Using LDA in SIESTA, we look for the strain along [001] under uniaxial stress that brings the volume per atom of WMoO6 (Pmm2) to 13.572 Å³, within 0.010 Å³. Any answer must be taken from the settings that can actually be run, which are -0.75, 0, +0.75 and +1.5 %.

A first calculation at 0 % yields 13.539 Å³. As stretching a crystal usually gives it more volume, and the result so far is too low, +1.5 % is tried next. It yields 13.664 Å³.

The target lies between the results at 0 % and +1.5 %, so the next run is at +0.75 %, in between. It gives 13.602 Å³. Between the neighbouring settings 0 % and +0.75 % the result crosses 13.572 Å³, but neither run is within the tolerance, so no available setting will do. The closest result is 13.602 Å³, from +0.75 %. A linear estimate places the target at about +0.39 %.